Using MACE-MPA-0 in MACE, we calculate the defect formation energy of candidates from a set of 9 aluminium vacancies, one at a time, until one lies within 0.300 eV of 3.846 eV. For each candidate, the outward shift of the neighbours is known from previous calculations:

| candidate | crystal structure | defect | mean outward shift of neighbours (Å) |
|---|---|---|---|
| Ti2AlN | P6_3/mmc | Al vacancy, cell of 31 atoms | 0.005 |
| Al2AsP | R3m | Al vacancy (next to 1 As and 3 P), −1% biaxial strain in the (0001) plane, cell of 27 atoms | -0.176 |
| CeAl2 | cubic Laves | Al vacancy, cell of 23 atoms | -0.028 |
| ScAlInN3 | P3m1 | Al vacancy, cell of 23 atoms | 0.155 |
| Al2GaInN4 | Pm | Al vacancy (site 1 of 2), cell of 31 atoms | 0.372 |
| AlIn2N3 | Cmc2_1 | Al vacancy, cell of 23 atoms | 0.234 |
| Al4GaAs5 | Imm2 | Al vacancy (site 1 of 2), cell of 29 atoms | -0.244 |
| AlSb | wurtzite | Al vacancy, −0.75% biaxial strain in the (0001) plane, cell of 35 atoms | -0.270 |
| Al3As2P | I-4m2 | Al vacancy (next to 4 As), cell of 29 atoms | -0.305 |

For aluminium vacancies, earlier results suggest that the outward shift of the neighbours and the defect formation energy rise together: a larger outward shift of the neighbours mostly means a higher defect formation energy. The choice of candidate follows this rule. The search begins with the Al vacancy in AlIn2N3. Its defect formation energy is 8.194 eV. Too high. We pick the Al vacancy in Al2AsP, whose outward shift of the neighbours is smaller at -0.176 Å, and obtain 3.687 eV. Its value is close enough to 3.846 eV, which makes it the crystal we wanted. The search took two runs.